At which share of Ti replaced by V does the volume per atom of TiO2 (I4_1/amd) come to 11.65 Å³, within 0.01 Å³? This is answered with calculations in the chgnet package, using CHGNet 0.3.0. Calculations are available only at 0, 25, 50, 75 and 100 %.

The search starts at 75 %. The result is 11.56 Å³. This is too low. With one run, the right direction is unknown. The second run uses 50 %. Its result is 11.65 Å³. The result falls inside the tolerance. The search is complete.